# Finding the biaxial strain in the (001) plane at which BaTiO3 (Amm2) has the wanted strain normal to the plane

The question for BaTiO3 (Amm2) is at which biaxial strain in the (001) plane its strain normal to the plane reaches 1.212 %, within 0.100 %. We answer it with PET-MAD-S 1.6 calculations in UPET 0.3.1. The available settings are -2.4, -1.2, +1.2 and +2.4 %, and any answer must come from this list.

A first run at +1.2 % yields −0.499 %. Our current value was too low. Physics helps here: a crystal that is stretched in a plane usually gets thinner across it. That fixes the side of the next setting, −1.2 %, and the run there gave 0.548 %.

From a linear estimate through the last two points, the target lies near −2.7 %. We ran the closest available setting, −2.4 %, and obtained 1.180 %. That result falls inside the tolerance, and the search ends after three runs.